### Search among crystals of space group Imm2 for a target minimum direct gap

Among 13 crystals of space group Imm2, a minimum direct gap of 1.30 eV (tolerance 0.10 eV) is sought. Each candidate is calculated in turn with HSE06@PBE using GPAW 26.7.0. All calculations start from structures previously relaxed with PBEsol.

Each candidate's mean atomic mass is available in advance, as listed here.

```
candidate  mean atomic mass (u)
Al4GaP5                    33.3
Cd3Se2S                    87.9
Si3Ge                      39.2
Al2InAs3                   65.6
SiC3                       16.0
Al2GaP3                    36.1
SrSi6N8                    24.5
Al2Ga3N5                   33.3
BaHfAl2O6                  46.6
Al3Ga2P5                   37.5
Cd3TeSeS                   96.0
Mg2HgSeS2                  65.4
Al3AsP2                    36.3
```

The choice follows a trend seen in earlier results for crystals of space group Imm2: where the mean atomic mass is higher, the minimum direct gap is mostly smaller.

1. The first candidate is Al3AsP2, with a calculated minimum direct gap of 2.28 eV.
2. The result exceeds the target. Next is a crystal with a higher mean atomic mass, Mg2HgSeS2 (65.4 u), which gives 2.28 eV.
3. This is too high, so the next candidate has a higher mean atomic mass: Cd3Se2S, with 87.9 u. It gives 1.53 eV.
4. Linear estimate: mean atomic mass about 94.8 u. Nearest remaining candidate: Cd3TeSeS, at 96.0 u. Result: 1.27 eV.

This is the crystal that was looked for, after four runs.